Calculations with PBEsol in VASP are used to track down the biaxial strain in the (110) plane at which the strain normal to the plane of NiPtSi (half-Heusler) comes to -3.960 %, allowing a margin of 0.400 %. Runs are available at -3, -1.5, +1.5 and +3 % and at no other settings.

At -3 %, the opening run comes out at 3.572 %.

It is known that a crystal that is stretched in a plane usually gets thinner across it. Since the value found so far is too high, the search shifts accordingly to -1.5 %, where the result is 1.848 %.

A linear estimate from the last two runs points to roughly +3.6 %, so the next run uses the nearest available setting, +3 %, and yields -4.064 %.

That falls inside the tolerance, which brings the search to a close.

The table below lists every run described above, in the order in which it was carried out.

| strain (%) | normal strain (%) |
|---|---|
| -3 | 3.572 |
| -1.5 | 1.848 |
| 3 | -4.064 |